### Pressure as a means of setting the volume per atom of ReWTe4 (P-6m2)

This page records a search for the pressure that brings the volume per atom of ReWTe4 (P-6m2) to 23.254 Å³ (tolerance 0.100 Å³), using r2SCAN+rVV10 as implemented in VASP 6.6.1. The setting may take the values 0, 1.5, 3 and 6 GPa and no others.

The value obtained at 3 GPa, the starting point, is 24.427 Å³.

The result up to this point is too high. Given that pressure lowers the volume per atom, the setting 6 GPa is taken next, and it gives 23.265 Å³. The result is within the tolerance, so no further runs are needed. The search required two runs in total.